Runs at different values of the pressure were performed with PBE in CP2K 2026.2 in order to bring the mean nearest-neighbour distance of GaCo4Ge3 (Pmc2_1) to 2.398 Å, within 0.001 Å. Only the settings 0, 1.5, 3, 4.5 and 6 GPa could be sampled in the runs.

Starting at 0 GPa, the calculation yields 2.404 Å.
Because pressure usually brings the atoms closer together, and the current value is too high, the search was moved to 3 GPa. There, 2.393 Å was obtained.
A straight line through the last two results reaches the target at about 1.6 GPa. The nearest available setting, 1.5 GPa, gives 2.398 Å.
This result meets the target within the tolerance. The search was accordingly concluded, three runs having been made in all.

The calculations discussed in this section are collected below, listed in the order in which they were made.

| pressure (GPa) | mean nearest-neighbour distance (Å) |
|---|---|
| 0 | 2.404 |
| 3 | 2.393 |
| 1.5 | 2.398 |